**Tuning the density of ZrTiN2 (R-3m) by biaxial strain in the (0001) plane**

At which biaxial strain in the (0001) plane does the density of ZrTiN2 (R-3m) come to 6.236 g/cm³, to within 0.010 g/cm³? This question is addressed through SevenNet-l3i5 calculations carried out in SevenNet 0.13.0. It should be noted that results can be obtained only at -1.6, -0.8, 0, +0.8 and +1.6 %.

The initial run was made at 0 % and produced 6.334 g/cm³. Because stretching a crystal usually lowers its density, a value that is too high indicates which side of the range to pursue. The run at +0.8 % was chosen on that basis and yields 6.283 g/cm³. A straight line through the last two runs reaches the target at about +1.54 %. The nearest available setting is +1.6 %, which gave 6.232 g/cm³. This lies within the tolerance of the target, and the search is concluded after three runs.